Dependence of the mean nearest-neighbour distance of AlGaIn2SbAs3 (Pmm2) on strain along [010] under uniaxial stress

At which strain along [010] under uniaxial stress does the mean nearest-neighbour distance of AlGaIn2SbAs3 (Pmm2) come to 2.546 Å, within 0.001 Å? The question is addressed by calculations with PBEsol, carried out in GPAW 26.7.0. Because the runs were restricted to -2, -1, 0, +1 and +2 %, intermediate settings are not considered here.

For the first run, at 0 %, the value obtained is 2.542 Å. It is known that stretching a crystal usually moves its atoms apart. With the current value too low, the search therefore continues at +2 %, where the result is 2.552 Å. From a straight line through the latest two points, the target is expected at about +0.8 %. The next run therefore uses +1 %, the closest available setting, and yields 2.547 Å. Since the target of 2.546 Å is met within the tolerance, the search stops here.